The aim was a band gap of 1.78 eV for BaSrO2 (P4/mmm), within 0.02 eV, by varying the thickness of a film with (110) faces. Calculations used optB88-vdW in CP2K 2026.2. We took the structures from earlier relaxations with PBE. Only 5.4, 8.2, 10.9 and 13.6 Å are available as settings for the runs.

At 5.4 Å, the result is 1.57 eV. The first run, at one end of the range of settings, gave a value below the target. All remaining settings lay on one side of it. We therefore ran 10.9 Å next, which gave 1.89 eV. Between 5.4 Å and 10.9 Å the result crosses the target, so the next setting is 8.2 Å. It gives 1.79 eV. This lies within the tolerance, which ends the search after three runs.